# Finding the biaxial strain in the (001) plane at which PbTe (rock salt) reaches a chosen minimum direct gap

The task is to find the biaxial strain in the (001) plane at which PbTe (rock salt) has a minimum direct gap of 0.76 eV, to within 0.02 eV, using calculations with HSE06@PBE in GPAW. All calculations start from structures that were relaxed with PBEsol in a previous step. For this task, the runs have been set up at -3, -1.5, 0, +1.5 and +3 % and at no other settings.

As a starting point we take +1.5 %, and the result is 1.05 eV. That is above the target, but one point is not enough to know in which direction to move. A second run at -1.5 % gives 0.89 eV.

Fitting a straight line through the last two runs, we expect the target at about -3.9 %, so the next run is at -3 %, the nearest possible setting. It gives 0.75 eV. This lies within the tolerance of the target, so the search ends here.